Goal: among 9 films with (010) faces, find one with a density of states near the Fermi level of 0.140 states/eV per atom (tolerance 0.020 states/eV per atom). Each candidate is calculated separately in GPAW 26.7.0 at the PBEsol level. Listed here: mean nearest-neighbour distance for every candidate, taken from earlier calculations.

```
candidate,crystal structure,film,mean nearest-neighbour distance (Å)
ZrHfC2(010),Pmmn,9.3 Å,2.27
ZrHf2WC4(010),C2/m,6.4 Å,2.11
PdSi(010),Pnma,6.9 Å,2.38
TiSi(010),Pnma,3.6 Å,2.48
FeTe2(010),Pnnm,6.2 Å,2.51
Ta3As2P(010),Imm2,5.1 Å,2.52
NiPdGe2(010),Pmc2_1,18.0 Å,2.39
CuIrGe2(010),Pnnm,9.8 Å,2.45
Mn2GaB(010),Pmn2_1,19.4 Å,2.11
```

Guide for the choice: in earlier results for films with (010) faces, mean nearest-neighbour distance and density of states near the Fermi level mostly rise together.

The first calculation, for CuIrGe2(010), gives 0.550 states/eV per atom. Since the value is too high, a crystal with a smaller mean nearest-neighbour distance is chosen next. This is ZrHfC2(010), with 2.27 Å, and it gives 0.152 states/eV per atom. That matches. Search done after two runs.